### The pressure at which Sr2HfMnO6 (P4/mmm) reaches the volume per atom I was after

At which pressure does the volume per atom of Sr2HfMnO6 (P4/mmm) come to 13.1 Å³, within 0.1 Å³? I tried to answer this with SevenNet-l3i5 calculations in SevenNet. The settings available to me were limited to 0, 5, 10, 15 and 20 GPa.

The first calculation, at 5 GPa, comes out at 12.7 Å³.
So far the value was too low. It is well established that pressure lowers the volume per atom, so the next setting to try was 0 GPa, and it gave 13.1 Å³.
This falls within the tolerance, and I stopped there.